Which of 8 crystals of space group Imm2 that contain oxygen has an effective electron mass of 0.576 mₑ, within 0.010 mₑ? We answer this by calculating the effective electron mass of one candidate after another with PBE in SIESTA 5.4.2. All structures used here were relaxed beforehand with PBEsol. Earlier calculations provide the band gap of each candidate, listed as follows.

```
candidate   band gap (eV)
HfSiGeSnO8           1.83
SrHfAl2O6            4.07
HfSi2GeO8            2.67
SrHfGa2O6            3.09
HfTiSiGeO8           1.36
HfSiGePbO8           0.57
ZnSiO3               2.69
ZrHfSiGeO8           1.36
```

Among crystals of space group Imm2 that contain oxygen, a larger band gap mostly goes with a larger effective electron mass, according to earlier results. The search uses this trend. For SrHfAl2O6, the first candidate, the effective electron mass comes out as 1.121 mₑ. The value is too high. We therefore turn to HfTiSiGeO8, whose band gap is smaller at 1.36 eV, and obtain 0.582 mₑ. This crystal is therefore the one sought, found after two runs.